The task is to find, among 13 crystals of two elements, a crystal with a mean nearest-neighbour distance of 3.144 Å, give or take 0.040 Å. We compute the candidates one by one with PET-OMat-S in UPET 0.3.1.

For all candidates, the mean atomic mass is known in advance:

| candidate | mean atomic mass (u) |
|---|---|
| Nb5V2 (C2/m) | 81 |
| Au5Bi (R32) | 199 |
| SnPb (rock salt) | 163 |
| Fe2Si (P6_3/mmc) | 47 |
| MgS (zinc blende) | 28 |
| TiCu (CsCl type) | 56 |
| Ti3Ag (I4/mmm) | 63 |
| FeCo (P-6m2) | 57 |
| Li2O3 (Pn-3m) | 12 |
| MnB (Pnma) | 33 |
| Ni3Se4 (C2/m) | 70 |
| MnAs (rock salt) | 65 |
| ZnS (R3m) | 49 |

Earlier results show a trend for crystals of two elements. A higher mean atomic mass usually comes with a larger mean nearest-neighbour distance. We choose candidates with this in mind.

The search begins with Fe2Si. The result is 2.352 Å. The value is below the target. We move to a higher mean atomic mass and try SnPb (163 u), which gives 3.165 Å. This crystal fits, and the search is done after two runs.